# Finding the biaxial strain in the (110) plane at which CdGeP2 (I-42d) reaches a chosen refractive index at 193 nm

Calculations with r2SCAN (shifted to the DD-r2SCANH gap) in VASP are used to find out which biaxial strain in the (110) plane brings the refractive index at 193 nm of CdGeP2 (I-42d) to 1.838, to within 0.005. Calculations can only be carried out at the following settings: 0, +0.8, +1.6 and +2.4 %.

At 0 %, the first calculation gives 1.852.

Since the first result was too high and it came from the setting at the very end of the range, the search had to move in the only direction left. This led to +1.6 %, which gave 1.808.

From the last two runs, a straight line would reach the target near +0.51 %. Since the nearest available setting is +0.8 %, the next run uses it and gives 1.839.

The run at +0.8 % gives 1.839, which is close enough to 1.838. This took three runs.